Calculations with PBEsol in the unnamed code are used to find the biaxial strain in the (0001) plane that brings the electronic permittivity of ZnGeO3 (R-3) to 4.383, within 0.020. Calculations are available only at the following settings: -2.4, -1.2, 0, +1.2 and +2.4 %.

At 0 %, the first run yields 4.466.

The result lies above the target, and one run cannot show which way to move. The run at −2.4 % gives 4.340.

The last two runs, joined by a straight line, meet the target at about −1.6 %. The run at −1.2 %, the nearest available, gives 4.396.

The target of 4.383 is thus met within the tolerance, and the search stops here.